At which biaxial strain in the (001) plane does the mean nearest-neighbour distance of Al2O3 (Pna2_1) reach 1.7965 Å, within 0.0010 Å? This is answered by calculations with PBEsol in the unnamed plane-wave code. Within this protocol, a run can be made at each of -2, -1, 0, +1 and +2 %, and at no setting outside this list.

We begin at +2 %, which yields 1.8158 Å.

The present result is too high, and stretching a crystal usually moves its atoms apart. This points to +1 % as the next setting. There the value comes out at 1.8092 Å.

From the last two results a linear estimate of -0.9 % follows. The nearest available setting to this is -1 %, which gives 1.7968 Å.

The result lies close enough to the target of 1.7965 Å, and the search stops after three runs.